The task is to find the share of Se replaced by S that brings the band gap of GaCuSe2 (I-42d) to 1.994 eV, within 0.040 eV. Each run uses HSEsol in the unnamed code. Only the settings 0, 25, 50, 75 and 100 % are available for this search.

The search begins at 100 %, which yields 2.199 eV. The first result, from a setting at the end of the range, lies above the target. The remaining settings all lie on one side, and the search picks 50 % from them. This run returns 1.783 eV. A straight line through the last two runs reaches the target at about 75 %. The nearest available setting is 75 %, and it gives 1.986 eV. This result is close enough to 1.994 eV, and the search ends after three runs.